## Matching a target density within crystals that contain zinc

Problem: which of 10 crystals that contain zinc has a density of 8.637 g/cm³, within 0.100 g/cm³? The density is calculated with r2SCAN+rVV10 in the unnamed code, one candidate at a time. Each candidate's mean atomic mass is listed here:

```
candidate,mean atomic mass (u)
ZnSnO2 (P4/nmm),54.02
Zn2NiO3 (P-3m1),39.57
ZrTiZn2O6 (R3),36.58
Zn3Ni3Ge2 (Pmm2),64.68
MgZnCd2O4 (Amm2),47.31
ZnCd2Hg3Te3S3 (Cm),114.25
ZnPt (CsCl type),130.23
ZnCoS2 (P-4m2),47.11
Mg2ZnHgO4 (Amm2),47.32
ZnHgI4 (P-4m2),128.93
```

Since earlier results for crystals that contain zinc mostly pair a higher mean atomic mass with a higher density, this trend directs the search.

For Mg2ZnHgO4, the first candidate, the calculation gives 5.791 g/cm³. Too low. Next is Zn3Ni3Ge2, chosen for its higher mean atomic mass of 64.68 u, and it gives 8.577 g/cm³. Here the crystal meets the target of 8.637 g/cm³, and no further candidates need checking.